This section searches 9 crystals that contain silicon for a formation energy of -2.013 eV/atom within 0.100 eV/atom, calculating one candidate at a time with MACE-MPA-0 in MACE.

The mean nearest-neighbour distance of each candidate is known from earlier calculations and is listed in the following table.

| candidate | structure | mean nearest-neighbour distance (Å) |
|---|---|---|
| HfSi2SnO8 | Immm | 1.85 |
| SiSn3O8 | Immm | 1.92 |
| LiTbSi | half-Heusler | 2.71 |
| ZrTiSi2O8 | I-4 | 1.74 |
| Mo2Si3Ge | Amm2 | 2.61 |
| AgSi3 | P6_3/mmc | 2.66 |
| W2MoSi5Ge | Cm | 2.60 |
| Si2Ge3Pb | C222 | 2.48 |
| CaSi2 | CdI2 type | 2.60 |

For crystals that contain silicon, previous calculations indicate that the formation energy is mostly higher where the mean nearest-neighbour distance is larger. The candidates are selected on this basis.

The first candidate is Mo2Si3Ge, whose formation energy comes out as -0.401 eV/atom.

This is too high, so a crystal with a smaller mean nearest-neighbour distance is taken next: HfSi2SnO8, with a mean nearest-neighbour distance of 1.85 Å. It gives -2.633 eV/atom.

Being below the target, the result points to a crystal with a larger mean nearest-neighbour distance. For SiSn3O8, with 1.92 Å, the calculation gives -1.981 eV/atom.

Since this crystal matches the target of -2.013 eV/atom, the search concludes with it.